Tuning the film height of MgCdCl4 (single layer) by biaxial strain in its plane

At which biaxial strain in its plane does MgCdCl4 (single layer) have a film height of 2.86 Å? Tolerance 0.01 Å. Runs use PET-OMAD-S in UPET 0.3.1. We can compute at -0.75, 0, +0.75 and +1.5 % and at no other settings.

At -0.75 % the value is 2.95 Å.

The value from the first run was too high. That run was already at an end of the available settings. So the search moves to the one side left. Next is 0 %, with 2.92 Å.

A line through the last two points hits the target near +1.50 %. Closest option is +1.5 %. Got 2.86 Å.

Close enough to 2.86 Å. Search done after three runs.

Full list of runs, in sequence:

| strain (%) | height (Å) |
|---|---|
| -0.75 | 2.95 |
| 0 | 2.92 |
| 1.5 | 2.86 |